**Effect of biaxial strain in the (001) plane on the volume per atom of Y6AlPbC2 (P4/mmm)**

The biaxial strain in the (001) plane at which Y6AlPbC2 (P4/mmm) attains a volume per atom of 21.82 Å³, within 0.07 Å³, is sought through calculations with WC in GPAW 26.7.0. The runs are restricted to -3, -2, -1 and 0 %.

The first run, at −2 %, gives 21.97 Å³. The value so far is too high. Since stretching a crystal usually gives it more volume, the next run uses −3 %, which gives 21.61 Å³. No available setting reaches the target of 21.82 Å³. The neighbouring settings −3 % and −2 % give results on either side of it, but neither lies within the tolerance. The closest is −2 %, with 21.97 Å³, and a straight line between the two results reaches the target at about −2.4 %.